Target: a minimum optical phonon frequency of 47.18 cm⁻¹ ± 0.50 cm⁻¹ for ZnSnSb2 (I-42d). Setting varied: pressure. Method: r2SCAN in the unnamed code. Runs are available only at 0, 1, 2 and 4 GPa.

A first calculation at 2 GPa yields 44.67 cm⁻¹. Below target. A second point at 0 GPa is needed to see the direction and gives 49.10 cm⁻¹. From the last two runs, a straight line places the target at roughly 0.9 GPa, so the nearest available setting, 1 GPa, is run next and gives 46.96 cm⁻¹. This meets the target of 47.18 cm⁻¹ within the allowed deviation. No further runs are needed.